The aim is the biaxial strain in the (11-20) plane that brings the volume per atom of CuSbP2Se6 (P-31c) to 23.115 Å³, within 0.040 Å³. Calculations with PBE+D3(BJ) in VASP 6.6.1 answer this. Calculations are available only at -0.8, 0, +0.8 and +1.6 %.

At 0 %, the first run yields 23.349 Å³.

Because stretching a crystal usually gives it more volume, a value that is too high calls for -0.8 %. This gives 23.114 Å³.

This meets the target within tolerance, which ends the search.

An interpolation between the runs puts exactly 23.115 Å³ at about -0.797 %.